At which thickness of a film with (110) faces does InAs (zinc blende) have an ionisation energy of 5.288 eV, within 0.002 eV? To be answered by HSE06 calculations in VASP. Input structures: relaxed with PBE. Runs are available only at 4.4, 6.5, 8.7 and 10.9 Å.

First run at 10.9 Å gives 5.238 eV. Result of the first run is below the target. That run already sat at the limit of the range, so the search can only move one way. 6.5 Å gives 5.293 eV. Target lies between the results at 6.5 Å and 10.9 Å. Next run at 8.7 Å: 5.288 eV. The result is close enough to 5.288 eV. Search ends.